**Crystals of space group Fmmm that contain silicon: selection by bulk modulus**

The aim is to find, among 8 crystals of space group Fmmm that contain silicon, one with a bulk modulus of 181.00 GPa to within 2.00 GPa. Candidates are calculated one after another using PBEsol in the unnamed code.

Earlier calculations give the formation energy of each candidate, as listed below.

| candidate | formation energy (eV/atom) |
|---|---|
| TaW2Si6 | −0.47 |
| HfTaSi | −0.70 |
| NbMoSi | −0.48 |
| VW2Si6 | −0.48 |
| NbW2Si6 | −0.49 |
| TaMoSi | −0.46 |
| ZrMoSi | −0.57 |
| HfMoSi | −0.54 |

For crystals of space group Fmmm that contain silicon, earlier results indicate that the bulk modulus is mostly higher where the formation energy is higher. This trend guides the choice. Calculation begins with TaW2Si6, which gives 218.03 GPa. This is too high, so a crystal with a lower formation energy comes next: ZrMoSi, whose formation energy is −0.57 eV/atom. It gives 179.81 GPa. The result matches the target of 181.00 GPa within the tolerance, so this is the crystal that was looked for.